On the pressure needed for a given minimum direct gap in Sn3Se4S2 (R3)

Calculations with LDA in Quantum ESPRESSO 7.5 are used to find at which pressure the minimum direct gap of Sn3Se4S2 (R3) comes to 0.71 eV, within 0.01 eV. Structural relaxation preceded these calculations and was done with PBE+D3(BJ). Runs could be performed at 0, 0.5, 1, 1.5 and 2 GPa and at no other settings.

A first calculation at 0 GPa gives 0.73 eV.

With the first run placed at the extreme end of the range and its result too high, the search could only move in one direction. 0.5 GPa was therefore tried next, giving 0.71 eV.

The result falls within the tolerance, which concluded the search.